Calculations with PBEsol in GPAW 26.7.0 were used to determine the biaxial strain in its plane for which BiSbTe3 (single layer) reaches an electron affinity of 4.508 eV, within 0.020 eV. The available runs are restricted to -0.75, 0, +0.75 and +1.5 %, and intermediate settings were not computed.

At 0 %, the starting point, the result is 4.400 eV. This is too low, and since one run does not show which way to go, we made a second run at -0.75 %, which gives 4.280 eV.

The last two runs, joined by a straight line, suggest roughly +0.67 %, and the nearest setting we could use, +0.75 %, yields 4.518 eV. With this the target of 4.508 eV is met within the tolerance, and the search is complete.